Crystals of space group Cm screened by effective electron mass

Calculations with TASK in GPAW were made for one candidate after another, to find among 9 crystals of space group Cm one with an effective electron mass of 0.160 mₑ within 0.010 mₑ. The crystal structures had been relaxed beforehand with r2SCAN. Before the search, the band gap of each candidate was known from earlier calculations. The values were these.

| candidate | band gap (eV) |
|---|---|
| Zn4TeSe2S | 2.485 |
| GeSnC2 | 2.552 |
| Cd4TeSe2S | 1.758 |
| Tl3AsSe2S | 1.733 |
| GaAuHg2Se3S | 0.497 |
| Ge4Sn3Te6Se | 0.593 |
| ZrSi2Ge4SnO16 | 3.650 |
| MgSiO3 | 3.404 |
| Mg2ZnCd2Se2S3 | 3.217 |

For crystals of space group Cm, earlier results showed that the effective electron mass was mostly larger where the band gap was larger. The search made use of this.

The first candidate was ZrSi2Ge4SnO16, with an effective electron mass of 0.393 mₑ. This was too high, so a crystal with a smaller band gap came next: Cd4TeSe2S, with 1.758 eV. It gave 0.154 mₑ. Cd4TeSe2S met the target with 0.154 mₑ, after two runs.